### Finding a crystal with a given volume per atom among crystals of space group P-3m1

This search runs through 12 crystals of space group P-3m1, one calculation at a time, until one has a volume per atom of 12.768 Å³, within 0.400 Å³. All calculations use PBEsol in the unnamed code.

We already know the mean atomic mass of all candidates. The table lists it.

```
candidate	mean atomic mass (u)
LaAl2N3	39.15
CrNiSe2	67.16
In3Ir2	145.78
TiAl3Ni2	41.03
Hf2CN	95.75
CoCu2Ag3Sn6	101.82
Ba2SrTi3O9	43.32
PtRh	149.00
GaInN2	53.14
TiNbC2	41.20
InAg3	109.61
CaMg2As2	47.71
```

Among crystals of space group P-3m1, a higher mean atomic mass has mostly gone together with a larger volume per atom in earlier results, and the search makes use of this.

We start with LaAl2N3. Its volume per atom is 11.079 Å³.

To bring the value up toward the target, we take GaInN2, with a higher mean atomic mass of 53.14 u. Its result is 13.039 Å³.

The value now falls within the accepted range around the target, so this is the crystal the search was after.